At which biaxial strain in the (0001) plane does Ni3PtSi4 (R3) attain a density of 8.42 g/cm³ (tolerance 0.01 g/cm³)? This is addressed with PET-OMAD-S calculations performed in UPET. Calculations are available only at the following settings: -4.5, -3, -1.5 and 0 %.

The search starts at 0 %, giving 8.34 g/cm³. The current value is too low. Since stretching a crystal usually lowers its density, the next run uses -1.5 % and gives 8.42 g/cm³. This agrees with the target within the tolerance. The search ends after two runs.